The question is at which biaxial strain in the (001) plane the volume per atom of CoNi3Si4 (Pmc2_1) reaches 12.196 Å³, within 0.010 Å³. I answered it with PBE calculations in VASP 6.6.1. We can only run at 0, +0.8, +1.6 and +2.4 %, which means the closest match among those is the best we can report.

Starting at +1.6 %, the result is 12.292 Å³.
The value so far is too high. Since stretching a crystal usually gives it more volume, the next setting to try is 0 %, which gave 12.104 Å³.
A straight-line fit to the last two runs points to about +0.78 %. The nearest setting is +0.8 %, with a result of 12.196 Å³.
That meets the target: +0.8 % gives 12.196 Å³, against 12.196 Å³, after three runs.